Searching among crystals of space group Imm2 for a given product of resistivity and mean free path

Among 9 crystals of space group Imm2, we look for one whose product of resistivity and mean free path is 19.5 ×10⁻¹⁶ Ω m², to within 0.1 ×10⁻¹⁶ Ω m². Each candidate is calculated in turn with PBEsol, using GPAW. The table below lists the volume per atom of each candidate, as known from earlier calculations.

| candidate | volume per atom (Å³) |
|---|---|
| HfTaMoC3 | 11.07 |
| HfTaNbC3 | 11.36 |
| TaMoN2 | 10.27 |
| HfTaWC3 | 11.06 |
| TaWN2 | 10.34 |
| NbWC2 | 10.75 |
| WMoC2 | 10.21 |
| HfTaVC3 | 10.74 |
| TaWC2 | 10.78 |

In earlier results for crystals of space group Imm2, the crystals whose volume per atom is larger mostly have a product of resistivity and mean free path that is smaller. This trend guides the choice.

For HfTaVC3, the first candidate, the calculation gives a product of resistivity and mean free path of 10.7 ×10⁻¹⁶ Ω m². Too low. Following the rule of thumb, we choose WMoC2, whose volume per atom of 10.21 Å³ is smaller, and find 19.5 ×10⁻¹⁶ Ω m². Since the result is within the tolerance, the search has found its crystal.